Which of 11 crystals that contain zinc has a minimum direct gap of 2.2 eV within 0.1 eV? Candidates are calculated one at a time with optB86b-vdW in VASP. The candidates and their known mean atomic mass values are as follows.

```
candidate	structure	mean atomic mass (u)
Mg3ZnO4	P4/mmm	25.3
ZnPbSe2	P3m1	107.6
Mg2Zn3SeS4	R3m	45.2
ZnCd3Se4	P-43m	89.8
ZnO	rock salt	40.7
Zn3PbTeSe2S	Pm	90.1
ZnPbTe2	P3m1	131.9
ZnS	P6_222	48.7
ZnCd2Te3	Imm2	112.2
ZnSnS2	R3m	62.1
ZnTe	zinc blende	96.5
```

The choice of candidate follows a trend seen in earlier results for crystals that contain zinc. There, a higher mean atomic mass mostly comes with a smaller minimum direct gap.

Starting with ZnCd2Te3, the calculated minimum direct gap is 0.7 eV.

Since the value falls short of the target, Mg2Zn3SeS4 is chosen next for its lower mean atomic mass of 45.2 u. Result: 1.8 eV.

To raise the value, a crystal with a lower mean atomic mass is taken: Mg3ZnO4, at 25.3 u. Its result is 3.5 eV.

By a linear estimate from the last two results, the target lies at a mean atomic mass near 40.5 u. ZnO, at 40.7 u, is the closest remaining candidate and gives 2.2 eV.

This crystal is the one sought. The search is complete.